Of 9 crystals that contain lithium, one with a shear modulus of 12.96 GPa, within 0.50 GPa, is sought. Each candidate is calculated in turn with vdW-DF2 in SIESTA 5.4.2.

Mean nearest-neighbour distance of the candidates, from earlier calculations:

| candidate | structure | mean nearest-neighbour distance (Å) |
|---|---|---|
| Li3Au | Fm-3m | 2.74 |
| Li4PH | I4_1/a | 1.99 |
| Li3Zn | Fm-3m | 2.74 |
| Li3Cd | Fm-3m | 2.86 |
| Li4BrCl3 | Cmmm | 2.64 |
| Li8PH2N | I-4 | 1.98 |
| LiY6In | P-6m2 | 3.44 |
| CaLiY6 | P-6m2 | 3.56 |
| Li3Ag | Fm-3m | 2.79 |

Among crystals that contain lithium, a larger mean nearest-neighbour distance has mostly gone with a lower shear modulus in earlier results. The choice of candidate follows this trend.

First, LiY6In. Result: 17.59 GPa. Above the target, so the choice moves to a larger mean nearest-neighbour distance. CaLiY6 (3.56 Å) gives 12.70 GPa. This crystal is the one sought, and the search ends.